Which of the 12 crystals that contain fluorine has a band gap of 6.187 eV, within 0.300 eV? We calculate the band gap of one candidate after another with SCAN in VASP 6.6.1. All structures had been relaxed with r2SCAN before the properties were calculated with a different method. For each candidate, the mean atomic mass is known in advance, as the following table shows.

```
candidate	structure	mean atomic mass (u)
VInAgF6	F-43m	43.1
MgIn2N2F2	F-43m	45.7
NaNb4O5F	P4/mmm	44.9
CaCdBiF	P4/nmm	95.1
K2SnF6	Fm-3m	34.5
K2WOF4	Cmcm	44.3
Rb2KAsCl3F3	Fmm2	44.8
KBe2BO3F2	R32	17.1
HfVF6	Fm-3m	42.9
BaAlGeF	P4/nmm	64.0
Cs2CoF6	Fm-3m	48.7
K2TeOF4	Cmcm	37.2
```

Since earlier results for crystals that contain fluorine show that a higher mean atomic mass mostly comes with a smaller band gap, we choose the next candidate with this in mind.

The search starts with BaAlGeF, for which the result is 0.000 eV. The value is too low. A lower mean atomic mass should help, so we take KBe2BO3F2, whose mean atomic mass is 17.1 u, and obtain 6.897 eV. Since the result is above the target, we turn to a crystal with a higher mean atomic mass, namely K2SnF6 (34.5 u). It gives 6.358 eV. The search is thus finished after three runs, since this crystal is the one we set out to find.